**Matching a wanted elastic constant C13 among crystals of four elements**

This section looks for one among 12 crystals of four elements with an elastic constant C13 of 40.3 GPa, within 3.0 GPa. Candidates are calculated one at a time with PBE in VASP. The following table collects known values. It lists the formation energy of each candidate, as found in earlier calculations.

| candidate | structure | formation energy (eV/atom) |
|---|---|---|
| TaAlPb2O6 | P4/mmm | -2.2098 |
| SrTi2PbO6 | P4mm | -2.7414 |
| MgCd3Te2S2 | P3m1 | -0.6771 |
| Li2CdSiSe4 | I-4 | -0.8330 |
| CaIn2SbP | P6_3mc | -0.4772 |
| Zn5TeSe2S2 | I-4m2 | -0.6684 |
| Ba2InAgO4 | P4/mmm | -1.8463 |
| YPbPO | P4/mmm | -1.1779 |
| Be2Cd2Te3Se | R3m | -0.3976 |
| MgZnCdSe3 | P3m1 | -0.8423 |
| Ag2SnAs2S6 | P-3 | -0.1555 |
| YSc2InN4 | P4/mmm | -1.2391 |

Earlier results for crystals of four elements show that those with a higher formation energy mostly have a lower elastic constant C13. This guides the choice.

The first candidate is Be2Cd2Te3Se. Its elastic constant C13 comes out as 28.3 GPa.

This falls short of the target. The next crystal, MgCd3Te2S2, has a lower formation energy of -0.6771 eV/atom. Its result is 29.1 GPa.

The result is too low. The next candidate is MgZnCdSe3, with a lower formation energy of -0.8423 eV/atom. It gives 31.3 GPa.

By a linear estimate, the target needs a formation energy of about -1.5181 eV/atom. Among the remaining crystals, YSc2InN4 is closest (-1.2391 eV/atom). It gives 112.5 GPa.

The result is too high. The next candidate is YPbPO, with a higher formation energy of -1.1779 eV/atom. It gives 39.7 GPa.

This crystal fits. Five runs were made in all.